### Exercise: screening films with (110) faces for a target ionisation energy

There are 11 candidates, all of them films with (110) faces. We want one with an ionisation energy of 7.55 eV, accurate to 0.10 eV. The calculations use LDA, run in the unnamed plane-wave code.

Earlier calculations give the band gap of each candidate. The table below lists these values.

\begin{tabular}{lrrr}
\hline
candidate & crystal structure & film & band gap (eV) \\
\hline
In4Se3(110) & Pnnm & 9.3 Å & 0.16 \\
In3Sb2P(110) & – & 14 Å, P at the surface & 0.28 \\
CaF2(110) & fluorite & 3.8 Å & 6.20 \\
TiO2(110) & C2/m & 10.6 Å & 2.81 \\
GaSb(110) & zinc blende & 12.8 Å & 0.37 \\
InSb(110) & zinc blende & 18.2 Å & 0.35 \\
SiGe(110) & zinc blende & 7.9 Å, H-capped & 1.12 \\
K3Sb(110) & Fm-3m & 8.7 Å & 0.19 \\
In3Sb2As(110) & – & 14 Å, As at the surface & 0.39 \\
BN(110) & zinc blende & 11.5 Å & 2.39 \\
Ga2SbAs(110) & – & 9 Å, As at the surface & 0.56 \\
\hline
\end{tabular}

Earlier results give us a guide for films with (110) faces. The band gap and the ionisation energy mostly rise together in them. So a larger band gap points to a higher ionisation energy. We start with In3Sb2P(110). The calculation gives 4.87 eV. Too low. Next comes TiO2(110), with a larger band gap of 2.81 eV. It yields 7.61 eV. This is within the tolerance. So this crystal is the one we were looking for.